Search among films that contain lead for a wanted work function

The question was which of 10 films that contain lead would give a work function of 4.150 eV, with a tolerance of 0.030 eV. Candidates were calculated one after the other with PBEsol in the unnamed plane-wave code. The table below gives the mean nearest-neighbour distance for each candidate, taken from calculations made earlier.

| candidate | crystal structure | film | mean nearest-neighbour distance (Å) |
|---|---|---|---|
| Si3Ge6SnPb2(10-10) | P31m | 12.4 Å | 2.49 |
| Mg2Hg3Pb(001) | – | 14 Å, Pb at the surface | 2.98 |
| Ge2SnPb2C(100) | I-4m2 | 6.2 Å | 2.40 |
| MgAu2Sn2Pb(11-20) | R3m | 9.2 Å | 2.77 |
| Nb5Cd9Pb6(111) | – | 12 Å, Pb at the surface | 2.95 |
| TaPbSe2(11-20) | P-6m2 | 3.4 Å | 2.64 |
| Si7Pb(11-20) | R3m | 9.9 Å | 2.37 |
| Pb5S2O8(010) | – | 15 Å, S at the surface | 2.18 |
| PaPbSb(100) | – | 9 Å, Pb at the surface | 3.07 |
| HgSnPb2(010) | Cm | 6.8 Å | 3.01 |

Among films that contain lead, earlier results indicated that the work function was mostly smaller where the mean nearest-neighbour distance was larger. The search was guided by this.

The search began with HgSnPb2(010). Its work function was calculated as 3.832 eV.

Because the last result was too low, Nb5Cd9Pb6(111), with a smaller mean nearest-neighbour distance of 2.95 Å, was calculated next and gave 3.967 eV.

A straight line through the last two results put the target at a mean nearest-neighbour distance of about 2.87 Å. Of the candidates left, MgAu2Sn2Pb(11-20) came nearest, at 2.77 Å, and it gave 4.144 eV.

This was the crystal in question, found after three runs.